This entry records a search for the share of As replaced by Bi that brings the density of LiMgAs (half-Heusler) to 4.7 g/cm³, with a tolerance of 0.1 g/cm³. Each run uses PBEsol in GPAW 26.7.0. Results can only be obtained for 0, 25, 50, 75 and 100 %.

The initial calculation, at 0 %, returns 3.0 g/cm³.

With the first result too low at an end of the range, only one side of the settings was left to try. Setting 50 % came next and yielded 4.3 g/cm³.

The last two runs, joined by a straight line, reach the target at approximately 65 %. The next run is therefore at 75 %, which gives 4.8 g/cm³.

This lies within the tolerance, so the search ends here.